At which strain along [001] under uniaxial stress does the uniaxial stress of GaAlSb2 (Cm) reach 1.1 GPa, within 0.1 GPa? Calculations with LDA in VASP answer this. The choice is limited to -1.6, -0.8, +0.8 and +1.6 %, since runs are possible only there.

The first result, at +0.8 %, is 0.5 GPa.
So far the result is too low, and more stretching needs more tensile stress. The search therefore continues with +1.6 %, giving 1.1 GPa.
The search therefore ends, since the result is within the tolerance.